## Determination of the share of Ta replaced by Nb at which K3Ta3B2O12 (P-62m) attains a given band gap

The question to be answered is at which share of Ta replaced by Nb the band gap of K3Ta3B2O12 (P-62m) reaches 3.21 eV, within 0.03 eV. It is answered by calculations with r2SCAN in VASP. The settings at which a calculation may be performed are restricted to 0, 33.3, 66.7 and 100 %.

First, the calculation is carried out at 100 %. The result is 2.54 eV. The first run was made at the extreme setting, and the value obtained is too low. Only settings on one side remain, so 33.3 % is taken next. It gives 2.88 eV. The last step went in the right direction but not far enough, so the setting is moved further, to 0 %. This gives 3.21 eV. The result agrees with the target within the tolerance, so the search is stopped after three runs.

In the table that follows, the runs are reproduced in the sequence in which they were carried out.

| share replaced (%) | band gap (eV) |
|---|---|
| 100 | 2.54 |
| 33.3 | 2.88 |
| 0 | 3.21 |